# Selecting one of the crystals that contain barium by its formation energy

The task: find, among 12 crystals that contain barium, one with a formation energy of -1.31 eV/atom, to within 0.10 eV/atom. Each candidate is calculated separately with PBE in SIESTA.

Each candidate's mean nearest-neighbour distance has been calculated before. The values are listed below.

| candidate | mean nearest-neighbour distance (Å) |
|---|---|
| BaCaPI (Pmm2) | 2.918 |
| Ba2FeSnO6 (Pmmm) | 2.149 |
| BaSrF4 (Imma) | 2.574 |
| Ba3Cd2Bi3 (P-4m2) | 3.491 |
| BaNi2SiGe (I4mm) | 2.550 |
| BaAlAg2 (R-3m) | 2.913 |
| Ba2ScNbS6 (Fm-3m) | 2.664 |
| BaZr2PbO6 (Cmmm) | 2.245 |
| Ba2Zr3HfSn2O12 (Cm) | 2.178 |
| BaSrBiSb5 (P4/mmm) | 3.487 |
| BaLaBi (I4/mmm) | 3.573 |
| BaNaLi4Si2 (Pmm2) | 2.818 |

In crystals that contain barium, mean nearest-neighbour distance and formation energy mostly rise together: a larger mean nearest-neighbour distance goes with a higher formation energy. Earlier results show this, and we use it here.

We start with Ba3Cd2Bi3. The result is -0.57 eV/atom. Above the target. Next candidate: BaCaPI, with a smaller mean nearest-neighbour distance of 2.918 Å. Result: -1.26 eV/atom. This is the crystal we wanted. It took two runs.